Target: a static permittivity of 68.81, within 2.00. Candidates: 9 crystals of space group Fd-3m. Method: PBE in VASP, one crystal per run.

From earlier calculations, the minimum direct gap of each candidate is already known:

```
candidate  minimum direct gap (eV)
CsAlO2                       4.285
Y2Zr2O7                      2.899
Sr2Ta2O7                     1.638
TiO2                         3.233
Ca2Ta2O7                     2.312
GeO2                         2.580
Si3N4                        3.374
Y2Hf2O7                      3.324
SiO2                         5.374
```

For crystals of space group Fd-3m, previous results indicate that the static permittivity mostly falls as the minimum direct gap rises: a larger minimum direct gap tends to mean a lower static permittivity. The choice of candidate follows this trend.

We start with Si3N4. It gives 12.75. To bring the value up toward the target, we try a smaller minimum direct gap. Sr2Ta2O7, at 1.638 eV, gives 103.36. A straight line through the last two results suggests a minimum direct gap near 2.300 eV. Ca2Ta2O7, at 2.312 eV, is the nearest remaining candidate and yields 68.22. This crystal falls within the tolerance of the target, so the search ends with it.